The aim is to find, among 11 crystals of four elements, a crystal whose effective electron mass is 0.360 mₑ to within 0.050 mₑ. Candidates are calculated one after another using PBEsol in GPAW. All calculations start from geometries previously relaxed with PBE. The minimum direct gap of each candidate is known from earlier calculations and is listed below.

| candidate | structure | minimum direct gap (eV) |
|---|---|---|
| Ca2ZrPbO6 | P4/mmm | 2.08 |
| Ba2NaLiAs2 | P-62m | 0.63 |
| Ca2SnPbO6 | Pmm2 | 0.71 |
| ZnCdSn2O6 | R3 | 1.10 |
| La2Al3BiO9 | Cmmm | 3.34 |
| Li3TaTe4O12 | P1 | 3.11 |
| AlInCu2S4 | P-3m1 | 1.46 |
| La2MgTiO6 | P2_1/c | 3.20 |
| Ge2CSO | Cc | 1.63 |
| MgCdGe2O6 | R3 | 2.24 |
| CsPbI2Cl | Pmmm | 2.32 |

For crystals of four elements, previous results indicate that the effective electron mass is mostly larger where the minimum direct gap is larger. The choice of candidates is guided accordingly.

The first candidate is Ca2SnPbO6, with an effective electron mass of 0.155 mₑ. Being too low, the last result points to a larger minimum direct gap. ZnCdSn2O6, with 1.10 eV, is calculated next and gives 0.158 mₑ. Since the value falls short of the target, the next candidate has a larger minimum direct gap. This is AlInCu2S4 (1.46 eV), which yields 0.227 mₑ. A straight line through the last two results puts the target at a minimum direct gap of about 2.15 eV. Of the remaining candidates, Ca2ZrPbO6 comes closest (2.08 eV), and it gives 0.315 mₑ. This is the crystal that was sought, and the search ends here.